Films with (010) faces: identification of a crystal with a specified density of states near the Fermi level

Calculations with PBE in GPAW were performed for one candidate at a time, to identify which of 11 films with (010) faces has a density of states near the Fermi level of 0.857 states/eV per atom within 0.020 states/eV per atom. The table below lists the mean nearest-neighbour distance of each candidate as known from earlier calculations.

```
candidate           crystal structure                    film  mean nearest-neighbour distance (Å)
Ba6AlSn2As3(010)                    –  8 Å, Sn at the surface                                3.080
WMoSi2Ge2(010)                   Amm2                   7.0 Å                                2.558
Ba2Sc2Si2GeSn(010)                  –  8 Å, Sn at the surface                                2.773
Zn2Ga9Sn(010)                       –  8 Å, Zn at the surface                                2.615
TiAl6Mo(010)                     C2/m                   3.8 Å                                2.622
SiC(010)                           Cm                   4.2 Å                                1.683
TaW(010)                         Cmmm                   9.3 Å                                2.745
Ni2SiGe(010)                   Pmc2_1                  17.2 Å                                2.309
PdPtSi2(010)                        –  7 Å, Pd at the surface                                2.407
ZrHfSi2(010)                   P2_1/m                   5.7 Å                                2.549
TaNbGa6(010)                     C2/m                   5.7 Å                                2.675
```

Earlier results for films with (010) faces show that those with a larger mean nearest-neighbour distance mostly have a higher density of states near the Fermi level. This trend guided the choice of candidates.

Starting with WMoSi2Ge2(010), the density of states near the Fermi level comes out as 0.694 states/eV per atom.

Since the value falls short of the target, Ba2Sc2Si2GeSn(010) was taken next because of its larger mean nearest-neighbour distance of 2.773 Å. The result is 0.782 states/eV per atom.

The linear estimate from the last two results is a mean nearest-neighbour distance of about 2.956 Å. The closest remaining candidate is Ba6AlSn2As3(010), with 3.080 Å, and it yields 0.865 states/eV per atom.

The result matches the target of 0.857 states/eV per atom within the tolerance, so this is the crystal sought.